# The change in volume per atom of sulfur-doped crystals and the search for a target value

Among 10 sulfur-doped crystals, the one with a change in volume per atom of 1.35 %, within 0.20 %, is sought. The change in volume per atom is calculated for one candidate at a time, with PBE in Quantum ESPRESSO 7.5.

The distance to the site's neighbours of each candidate is known from earlier calculations. The values are listed below.

| candidate | crystal structure | defect | mean distance to neighbours (Å) |
|---|---|---|---|
| Al2PN | P3m1 | S-doped, cell of 36 atoms | 2.4617 |
| Ga2In3As2P3 | Cm | S-doped, cell of 30 atoms | 2.6192 |
| Cd2TeSe | P3m1 | S-doped, cell of 36 atoms | 2.6318 |
| TaW2N3 | P-6m2 | S-doped, cell of 24 atoms | 2.3625 |
| Zr4CN3 | Cmmm | S-doped, cell of 32 atoms | 2.4904 |
| Ga6SbAs2P3 | P3m1 | S-doped, cell of 36 atoms | 2.5060 |
| AlIn5P6 | Pm | S-doped, cell of 24 atoms | 2.6601 |
| Li2CN2 | I4/mmm | S-doped, cell of 45 atoms | 1.6282 |
| ZrO2 | P2_1/c | S-doped, cell of 24 atoms | 2.5838 |
| HfN | NiAs type | S-doped, −3% biaxial strain in the (0001) plane, cell of 36 atoms | 2.3817 |

The choice is guided by earlier results for sulfur-doped crystals. In these, a larger distance to the site's neighbours mostly went with a smaller change in volume per atom.

The first choice is S-doped Zr4CN3, with a result of 2.94 %. The result is too high. A larger distance to the site's neighbours is therefore sought. S-doped AlIn5P6 is chosen (2.6601 Å), and it gives 1.43 %. This crystal is accordingly the one looked for, and no further crystals are examined.